Calculations with PBEsol in VASP 6.6.1 are used to find the strain along [0001] under uniaxial stress that brings the mean nearest-neighbour distance of SiC (wurtzite) to 1.8874 Å, within 0.0010 Å. Calculations can be done at -2.4, -1.2, 0, +1.2 and +2.4 % and at no other setting.

The search begins at 0 %, with a result of 1.8843 Å. It is known that stretching a crystal usually moves its atoms apart. With the current value too low, the search continues at +1.2 %, which yields 1.8873 Å. This meets the target. The setting +1.2 % gives 1.8873 Å, reached in two runs.